Among 17 crystals that contain nitrogen, one is sought whose bulk modulus lies within 6.00 GPa of 158.20 GPa. The bulk modulus is obtained candidate by candidate from SevenNet-0 calculations in SevenNet.

Earlier calculations give the volume per atom of every candidate, as set out in the following table.

```
candidate    structure  volume per atom (Å³)
Y4AlN5          I4/mmm                 13.78
AlGa9In2N12         Cm                 12.29
ZnGeN2             R3m                 11.95
AlGa2In3N6          Cm                 13.63
YGa3N4           Pm-3m                 11.42
Sr6TeCN2        P4/mmm                 26.52
CrMoN2            Pmm2                  9.44
HfTi3CN3          P4mm                 10.38
ZrN          rock salt                 12.29
Sc5AlN6           C2/m                 11.01
ZrHfN2           P-6m2                 11.99
HfV3CN3           P4mm                  9.81
Fe3PdN           Pm-3m                 11.52
HfTiMo2N4         Pmm2                 10.50
YAlIn2N4          Cmmm                 12.31
HfTi2CN2          Imm2                 10.60
Sc3InN4           R-3m                 11.77
```

The choice is guided by earlier results for crystals that contain nitrogen, in which a larger volume per atom is mostly accompanied by a lower bulk modulus. The first calculation, for ZrN, yields 262.73 GPa. With the result above the target, Y4AlN5 follows, having a volume per atom of 13.78 Å³, which is larger. Its result is 160.98 GPa. As the value meets the target of 158.20 GPa within the tolerance, the search ends with this crystal.